### Finding the share of Ga replaced by Al that gives Ga2In3P5 (I-4m2) the wanted lattice parameter b

In this exercise, the share of Ga replaced by Al is varied until the lattice parameter b of Ga2In3P5 (I-4m2) lies within 0.003 Å of 5.827 Å. The lattice parameter b is calculated with GFN1-xTB in tblite. For this exercise, the available settings are limited to 0, 25, 50, 75 and 100 %.

Starting at 25 %, the result is 5.815 Å. With the result below the target and only one run done, the direction is unclear. A run at 50 % gives 5.820 Å. A straight line through the last two runs reaches the target at about 85 %. The nearest available setting is 75 %, which gives 5.835 Å. In the end, neither 50 % nor 75 % gives a result within the tolerance, although 5.827 Å lies between their results and the two settings are neighbours. The closer one is 50 %, at 5.820 Å. A straight line through both results hits the target near 62 %.